**Selecting one of the crystals that contain mercury by its longitudinal speed of sound**

To find which of 11 crystals that contain mercury has a longitudinal speed of sound of 4.19 km/s within 0.05 km/s, I calculated the candidates one by one with r2SCAN in GPAW 26.7.0.

Earlier calculations provide the volume per atom for each candidate, as listed in the following table.

| candidate | structure | volume per atom (Å³) |
|---|---|---|
| Zn2Hg2SeS3 | P3m1 | 23.43 |
| HgSe | zinc blende | 29.80 |
| HgS | P3_221 | 24.92 |
| ZnCdHgSe3 | P3m1 | 26.96 |
| Zn3HgSe2S2 | P3m1 | 22.64 |
| Cd2HgTe2S | P3m1 | 31.80 |
| Zn2HgTe2Se | I-4m2 | 28.53 |
| Hg2TeSe | R3m | 32.60 |
| ZnCdHgTe3 | P3m1 | 32.90 |
| ZnCdHgS3 | P3m1 | 23.59 |
| ZnHgSeS | P3m1 | 24.32 |

Earlier results for crystals that contain mercury show that those with a larger volume per atom mostly have a lower longitudinal speed of sound. I used this to guide the choice of the next candidate.

1. The longitudinal speed of sound of HgSe, the first candidate, is 2.95 km/s.
2. The value is below the target. Moving to a smaller volume per atom, I calculated Zn3HgSe2S2, whose volume per atom is 22.64 Å³, and found 4.19 km/s.

This crystal is therefore the one I was looking for.